A value of the strain along [001] under uniaxial stress is sought for which Si3Ge (Cm) has a mean nearest-neighbour distance of 2.3682 Å, within 0.0005 Å. The mean nearest-neighbour distance is calculated with Tersoff using LAMMPS. The available settings are restricted to -2, -1, 0, +1 and +2 %.

The first run, at 0 %, gives 2.3743 Å. Because stretching a crystal usually moves its atoms apart, a value that is too high indicates on which side the search should continue. Accordingly, −1 % is tried next, and 2.3712 Å is obtained. A linear estimate from the last two results places the target near −2.0 %. The closest setting available is −2 %, which yields 2.3682 Å. Agreement with the target within the tolerance is reached, and the search is closed, three runs having been made.